### Screening crystals of space group P6_3mc that contain sulfur for a target minimum direct gap

Which of 8 crystals of space group P6_3mc that contain sulfur has a minimum direct gap of 1.292 eV, to within 0.030 eV? We calculate the minimum direct gap with PBE in GPAW, one candidate at a time.

We start from values of mean nearest-neighbour distance that were already calculated for every candidate:

```
candidate  mean nearest-neighbour distance (Å)
Zn3Se2S                                  2.416
ZnPbSeS                                  2.547
ZnS                                      2.356
CdZnS2                                   2.407
ZnHgS2                                   2.416
PbS                                      2.848
Cd2SeS                                   2.592
Zn2SeS                                   2.386
```

We let earlier results for crystals of space group P6_3mc that contain sulfur guide the choice. In those, a larger mean nearest-neighbour distance mostly came with a smaller minimum direct gap.

1. The search opens with ZnS. Its minimum direct gap is 2.044 eV.
2. Since we are above the target, we choose a crystal with a larger mean nearest-neighbour distance. Cd2SeS, at 2.592 Å, gives 0.663 eV.
3. We fall short of the target, so the next candidate is Zn2SeS, with a smaller mean nearest-neighbour distance of 2.386 Å. Its result is 1.376 eV.
4. The last two results, joined by a straight line, reach the target at a mean nearest-neighbour distance of roughly 2.410 Å. CdZnS2, with 2.407 Å, is the nearest candidate left, and its result is 1.276 eV.

This crystal meets the requirement, which completes the search.